This section finds the biaxial strain in the (010) plane that gives Si7Ge3SnC5 (Pm) a volume per atom of 13.381 Å³. The tolerance is 0.030 Å³. PBEsol calculations in VASP are used. The choice of setting is limited to -1.5, -0.75, 0, +0.75 and +1.5 %.

A first calculation at 0 % yields 13.628 Å³. The current result is too high. It is known that stretching a crystal usually gives it more volume. This points to -0.75 %, which gives 13.480 Å³.

From a straight line through the last two points, the target lies at about -1.25 %. The run at -1.5 % gives 13.397 Å³. This lies within the tolerance. The search stops here, after three runs.